The question is at which biaxial strain in the (001) plane the density of BaEuHfTiO6 (F-43m) reaches 7.736 g/cm³, within 0.010 g/cm³. Calculations with CHGNet 0.3.0+D3(BJ) in the chgnet package provide the answer. Only the settings -3, -2, -1 and 0 % can be examined, as the runs are restricted to these values.

The first calculation, at 0 %, gives 7.638 g/cm³.
Because stretching a crystal usually lowers its density, a result that is too low points to the side of the range where -2 % lies, and the run at that setting gave 7.822 g/cm³.
Drawing a straight line through the last two points suggests a setting of about -1.1 %. The calculation at -1 %, the nearest possible value, gives 7.729 g/cm³.
This lies within the tolerance, and the search ended there.